Problem: find a crystal among 14 films that contain gallium with an ionisation energy of 4.708 eV, within 0.040 eV. Method: calculate the ionisation energy with PBE in GPAW 26.7.0, candidate by candidate. The crystal structures were relaxed beforehand with r2SCAN. For each candidate the band gap is already known from earlier calculations:

| candidate | crystal structure | film | band gap (eV) |
|---|---|---|---|
| AlGaIn2P4(010) | Cm | 4.0 Å | 2.033 |
| Al4GaAs5(010) | Cm | 6.0 Å | 0.386 |
| GaAlSb2(010) | Pmc2_1 | 7.5 Å | 0.827 |
| AlGa2N3(100) | Imm2 | 7.9 Å | 1.823 |
| Al2GaAs3(100) | Imm2 | 12.1 Å | 1.060 |
| AlGaInAs3(11-20) | P3m1 | 4.1 Å | 1.812 |
| AlGa2SbAs2(100) | I-4m2 | 8.2 Å | 0.784 |
| Al2GaSb2As(010) | Imm2 | 19.1 Å | 0.532 |
| AlGa3P2N2(010) | Cm | 8.8 Å | 1.407 |
| AlGaBAs3(11-20) | P3m1 | 7.7 Å | 0.855 |
| GaN(110) | zinc blende | 6.4 Å | 1.692 |
| Ga3Sb2P(010) | Imm2 | 6.2 Å | 0.160 |
| Ga3Sb2As(010) | Imm2 | 12.7 Å | 0.365 |
| GaP(110) | zinc blende | 17.5 Å | 1.150 |

Earlier results for films that contain gallium show that those with a larger band gap mostly have a higher ionisation energy. This guides the choice. We begin with GaN(110). Its ionisation energy comes out as 5.752 eV. This is too high, so the next candidate should have a smaller band gap: Ga3Sb2P(010), with 0.160 eV. It gives 4.714 eV. Its value matches the target of 4.708 eV within the tolerance, and the search stops after two runs.